Finding the biaxial strain in the (001) plane that gives AlAs (zinc blende) a target electronic permittivity

To find the biaxial strain in the (001) plane at which AlAs (zinc blende) has an electronic permittivity of 9.83 (within 0.01), I ran a series of PBEsol calculations in Quantum ESPRESSO. No settings other than 0, +0.75, +1.5 and +2.25 % can be used for the runs.

At 0 %, the calculation gives 9.62. An extreme setting was used first, and the value it produced is too low. The remaining options are all on one side, so the next run is at +0.75 %, with the result 9.67. Still short of the target, though moving the right way. A run further along, at +2.25 %, gave 9.83. The target is met at +2.25 %, where the calculation gives 9.83. In total, three runs were made.